Tuning the mean nearest-neighbour distance of CuP2 (P2_1/c) by changing the thickness of a film with (001) faces

In this example, the question is at which thickness of a film with (001) faces the mean nearest-neighbour distance of CuP2 (P2_1/c) reaches 2.2091 Å, within 0.0010 Å. To answer it, we run calculations with MACE-MPA-0 in MACE. In this tutorial, the only settings we can run are 3.4, 6.9, 10.3 and 13.7 Å.

To begin, a run at 10.3 Å yields 2.2048 Å. Too low so far. One run is not enough to tell the direction, so the next calculation is at 6.9 Å, giving 2.1910 Å.

Wrong direction this time, so we go to the other side, to 13.7 Å. The result is 2.2089 Å. This result is close enough to the target of 2.2091 Å, and the search stops here after three runs.